**Which biaxial strain in the (0001) plane brings Ag (P6_3/mmc) to the wanted volume per atom?**

Our target is a volume per atom of 16.45 Å³ for Ag (P6_3/mmc), within 0.04 Å³. We vary the biaxial strain in the (0001) plane and calculate each setting with PBEsol in GPAW. We restrict the search to -1.2, 0, +1.2 and +2.4 %, since the setup allows runs at these settings only.

We start at 0 % and get 16.67 Å³. The current value is too high, and stretching a crystal usually gives it more volume. The next run therefore uses -1.2 % and returns 16.43 Å³. This lies within the tolerance, and the search closes after two runs. By interpolation, the setting for exactly 16.45 Å³ is about -1.10 %.